**SrZrO3 (Cmcm): mean nearest-neighbour distance controlled by biaxial strain in the (001) plane**

For SrZrO3 (Cmcm), the biaxial strain in the (001) plane is sought at which the mean nearest-neighbour distance equals 2.1767 Å within 0.0010 Å. All runs use rigid-ion Morse in LAMMPS. Of all possible settings, only -2.25, -1.5, -0.75 and 0 % are covered by calculations.

A first calculation at 0 % returns 2.2022 Å. So far the result is too high, and stretching a crystal usually moves its atoms apart. The search therefore moves to −0.75 %, which gives 2.1930 Å. A straight line through the last two runs reaches the target at about −2.08 %. The nearest available setting is −2.25 %, which gives 2.1760 Å. Here the result is close enough to 2.1767 Å to fall within the tolerance, which ends the search.